Using LDA in the unnamed plane-wave code, we determined the strain along the line at right angles to a shortest lattice vector under uniaxial stress required for the electron affinity of InS (single layer) to equal 4.80 eV within 0.01 eV. Runs are available at 0, +0.8, +1.6 and +3.2 % and at no other settings.

An initial calculation at 0 % returned 4.67 eV. An extreme setting was used for the first run, and its value fell short of the target. The remaining candidates therefore all lay to one side of it. Moving to +1.6 % gave 4.73 eV. From a linear estimate through the last two runs, the target should be reached at roughly +3.47 %. At +3.2 %, the closest accessible setting, the value was 4.81 eV. With this value inside the tolerance, the search was concluded.